Using SevenNet-l3i5 in SevenNet 0.13.0, I searched for the biaxial strain in the (001) plane at which CoNiPt6Si8 (Cm) has a volume per atom of 14.98 Å³, within 0.02 Å³. Runs were only possible at 0, +1, +2 and +3 %, so the answer is limited to those points.

At +1 %, the first calculation comes out at 14.70 Å³. So far the result is too low, and stretching a crystal usually gives it more volume. That points to +2 %, and running it gave 14.84 Å³.

Drawing a straight line through the last two points puts the target near +3.0 %. At +3 %, the closest setting available, the result is 14.97 Å³. That is within tolerance of the target, so the search stops here.